At which strain along [001] under uniaxial stress does the density of ZrTa2C3 (P2_1/m) reach 11.612 g/cm³, within 0.006 g/cm³? You answer this with r2SCAN calculations in the unnamed plane-wave code. You can run the calculation only at -1, -0.5, 0, +0.5 and +1 %.

The search begins at +1 %, which gives 11.539 g/cm³. So far the result is too low. We know that stretching a crystal usually lowers its density. This tells us which side to search, and the next run uses +0.5 %, which gives 11.569 g/cm³. A straight line through the two latest points meets the target at roughly -0.22 %. At 0 %, the nearest setting, the result is 11.599 g/cm³. The last step went the right way but not far enough, so the next run goes further, to -1 %. It gives 11.658 g/cm³. Between -1 % and 0 % the value crosses the target, so -0.5 % comes next. It gives 11.628 g/cm³. No setting reaches the target of 11.612 g/cm³. The neighbouring settings -0.5 % and 0 % give results on either side of it, but neither lies within the tolerance. The closer one is 0 %, with 11.599 g/cm³. A straight line between the two results crosses the target at about -0.22 %.

For reference, the table below repeats each run from this section in the order in which it was performed.

<table>
<tr><th>strain (%)</th><th>density (g/cm³)</th></tr>
<tr><td>1</td><td>11.539</td></tr>
<tr><td>0.5</td><td>11.569</td></tr>
<tr><td>0</td><td>11.599</td></tr>
<tr><td>-1</td><td>11.658</td></tr>
<tr><td>-0.5</td><td>11.628</td></tr>
</table>